Runs with PBE+D3(BJ) in GPAW are used to find the strain along [11-20] under uniaxial stress that brings the minimum direct gap of W3MoSe2S6 (P3m1) to 1.186 eV, within 0.010 eV. Calculations are available only at -1.5, 0, +1.5 and +3 %.

A first run at 0 % yields 1.106 eV. Too low, but a single run gives no direction. A second run at +3 % gives 0.958 eV.

The last two runs, joined by a straight line, point to about -1.6 %. At -1.5 %, the nearest available setting, the value is 1.181 eV. That lies close enough to the target of 1.186 eV, and the search stops here.

For reference, the runs are listed below in the order they were made.

```
strain (%)	minimum direct gap (eV)
0	1.106
3	0.958
-1.5	1.181
```